# Tuning the band gap of TlCl (CsCl type) by volume per atom

At which volume per atom does the band gap of TlCl (CsCl type) equal 1.77 eV, within 0.02 eV? The question is answered by PBEsol calculations in VASP. Results may be obtained at 20.712, 21.952, 26.377, 26.776 and 28.286 Å³, but not at intermediate or other settings.

A first calculation at 21.952 Å³ gives a value of 1.11 eV.

The value lies below the target. To establish the direction, a second run is made at 26.776 Å³, with the result 1.80 eV.

Since the target falls between the values at 21.952 Å³ and 26.776 Å³, a run is made at 26.377 Å³, which lies between these settings. It yields 1.76 eV.

This satisfies the tolerance. In total the search comprised three runs.